To identify which of 17 crystals that contain bismuth has a volume per atom of 26.23 Å³ within 0.80 Å³, we compute the volume per atom of individual candidates sequentially with r2SCAN+rVV10 in the unnamed plane-wave code.

The following table gives the known mean atomic mass for all candidates.

| candidate | structure | mean atomic mass (u) |
|---|---|---|
| Ge2BiSbSe5 | R3m | 96.8 |
| Li2NbBiO6 | R3 | 41.2 |
| SnBiBr | P3m1 | 135.9 |
| CdBi2 | I4/mmm | 176.8 |
| Ca2NbBiO6 | Amm2 | 47.8 |
| Bi4Te3S3 | R3m | 131.5 |
| Ba2TaBiO6 | P4/mmm | 76.1 |
| BiBr3 | P2_1/c | 112.2 |
| GaGeBi3Se7 | P3m1 | 110.2 |
| LaInBi | I4_1md | 154.2 |
| Bi2Te3 | R-3m | 160.2 |
| BaBiClO2 | Cmcm | 82.8 |
| Ca2TaBiO6 | P4/mmm | 56.6 |
| PbBi2Te4 | R-3m | 162.2 |
| Bi4Te3 | R-3m | 174.1 |
| LiBiTeO6 | Imma | 48.8 |
| Bi4Sb2Te8S | C2/m | 142.2 |

As earlier results for crystals that contain bismuth show, candidates whose mean atomic mass is higher usually have a volume per atom that is larger as well. The search is steered by this trend. We begin with SnBiBr, for which the volume per atom comes out as 29.91 Å³. This result is too high, so a crystal with a lower mean atomic mass is chosen next: BiBr3, with a mean atomic mass of 112.2 u. It gives 35.29 Å³. For BiBr3, the value departed from the target against expectation, so the mean atomic mass alone does not determine the outcome. The search proceeds nonetheless. With the result too high, Ca2TaBiO6 is selected for its lower mean atomic mass (56.6 u). Its calculated value is 14.69 Å³. From a straight line through the last two results, a mean atomic mass of about 87.7 u is expected to meet the target. The remaining candidate nearest to this is BaBiClO2, at 82.8 u, giving 21.51 Å³. A linear estimate from the two most recent results suggests a mean atomic mass of approximately 100.9 u. The nearest remaining candidate is Ge2BiSbSe5, with 96.8 u, which yields 26.07 Å³. With this result, the desired crystal has been found after five runs in total.